## Adjusting biaxial strain in its plane to reach a set electron affinity for MoS2 (single layer)

The aim is to find the biaxial strain in its plane at which the electron affinity of MoS2 (single layer) comes to 4.483 eV, within 0.040 eV, using r2SCAN calculations in VASP. The accessible settings are limited to -1.2, 0, +1.2 and +2.4 %, and no intermediate values can be run.

The search starts at 0 %, which gives 4.394 eV.

Since the value is too low and a single run gives no direction, a second run follows at +1.2 %, giving 4.594 eV.

The search ends without a match. Settings 0 % and +1.2 % are neighbours, and their results bracket the target of 4.483 eV, yet both fall outside the tolerance. Of the two, 0 % comes closest at 4.394 eV. Linear interpolation places the target at about +0.5 %.